We search 11 crystals that contain gallium for a mean nearest-neighbour distance of 2.34 Å, within 0.03 Å, with one PBEsol calculation in Quantum ESPRESSO 7.5 per candidate. For all candidates, the mean atomic mass is known beforehand and listed below.

| candidate | mean atomic mass (u) |
|---|---|
| GaPt3 (Cu3Au type) | 164 |
| Al3Ga2P4N (Imm2) | 36 |
| GaCuSiSe4 (Ama2) | 68 |
| GaInCu2W4O16 (C2) | 54 |
| GaInAg2O4 (P-3m1) | 58 |
| Al3Ga4InSb8 (R3m) | 91 |
| Sc4Ga2PtIr (R-3m) | 88 |
| AlGa2In3N6 (P31m) | 50 |
| GaAlAs2 (P-4m2) | 62 |
| GaIn3N4 (R-3m) | 59 |
| AlGaBi2 (R3m) | 129 |

Among crystals that contain gallium, a higher mean atomic mass has mostly gone with a larger mean nearest-neighbour distance in earlier results. The choice is guided by this.

First, Al3Ga2P4N is calculated, giving 2.20 Å. Since the result is too low, we turn to a higher mean atomic mass and take GaInCu2W4O16 (54 u). It gives 1.89 Å. GaInCu2W4O16 moved away from the target despite the rule of thumb, showing that the mean atomic mass does not decide alone. The search continues. Being too low, the result calls for a higher mean atomic mass. Al3Ga4InSb8, with 91 u, gives 2.66 Å. A linear estimate from the last two results places the target at a mean atomic mass of about 76 u. The closest remaining candidate is GaCuSiSe4, at 68 u, which gives 2.32 Å. GaCuSiSe4 meets the target with 2.32 Å, after four runs.